## Finding a crystal with a set Debye temperature among crystals of space group I-4m2

There are 9 candidates, all crystals of space group I-4m2. The goal is a Debye temperature of 183.7 K, with a tolerance of 10.0 K. Calculations use PET-OMAD-S in UPET, one crystal at a time. Earlier calculations supply the volume per atom for each candidate. The table below gives them.

```
candidate	volume per atom (Å³)
BaMgAgGe2	22.9
B3SbAs2	15.0
AlB2SbP2	16.3
AlIn2SbAs2	28.2
B3AsN2	8.1
MgCd2Te3	33.9
HfMoN	13.2
Mg5Se4S	25.4
GaIn2P3	23.6
```

Among crystals of space group I-4m2, a larger volume per atom mostly goes with a lower Debye temperature. Earlier results show this. The choice of candidate follows it.

B3AsN2 is calculated first. It gives 1098.5 K.

The result exceeds the target. So the search moves to a larger volume per atom, picking MgCd2Te3 (33.9 Å³). The result is 157.1 K.

That is too low. The next candidate has a smaller volume per atom: AlIn2SbAs2, at 28.2 Å³. It gives 231.2 K.

The search is complete, with three runs made in total. It did not find the wanted crystal. Its volume per atom should be between 28.2 Å³ and 33.9 Å³, judging by the results and the search rule. The untried candidates all lie outside that range. MgCd2Te3's result of 157.1 K was the closest.